The aim is to find the strain along [010] under uniaxial stress at which Pd2Pt2SiGe (Cm) has a uniaxial stress of -2.056 GPa to within 0.300 GPa, using r2SCAN in the unnamed plane-wave code. Calculations can only be run at the following settings: -2.4, -1.2, +1.2 and +2.4 %.

Starting at +2.4 %, we obtain 2.234 GPa. The current value is too high. As more stretching needs more tensile stress, -1.2 % is the sensible next step, and it gives -1.304 GPa. From the last two runs, a linear estimate gives roughly -2.0 %. The run at -2.4 %, the closest available, yields -2.595 GPa. No setting meets the tolerance. The target of -2.056 GPa lies between the results for the neighbouring settings -2.4 % and -1.2 %, but neither is close enough. The closer is -2.4 %, at -2.595 GPa. A straight line between the two results reaches the target at about -1.9 %.